# Solving for the share of Ni replaced by Pt at which Ni (fcc) reaches a target net spin moment per atom

At which share of Ni replaced by Pt does the net spin moment per atom of Ni (fcc) come to 0.758 μB, within 0.010 μB? We answer this with LAK calculations in VASP. The crystal structures were relaxed beforehand with PBE. We can run the calculation at 0, 25, 50 and 75 %, and at no other setting.

We start at 0 %. The result is 0.796 μB. An extreme setting was tried first. The value there is too high. Only one direction is left open. Setting 50 % is run next. It yields 0.694 μB.

A linear estimate puts the target at about 19 %. The closest setting we can use is 25 %. This yields 0.763 μB. This is within tolerance. The answer is 25 %, where the value is 0.763 μB. The search used three runs.

The runs are summarized in the following table. They appear in the order in which they were carried out.

| share replaced (%) | net moment per atom (μB) |
|---|---|
| 0 | 0.796 |
| 50 | 0.694 |
| 25 | 0.763 |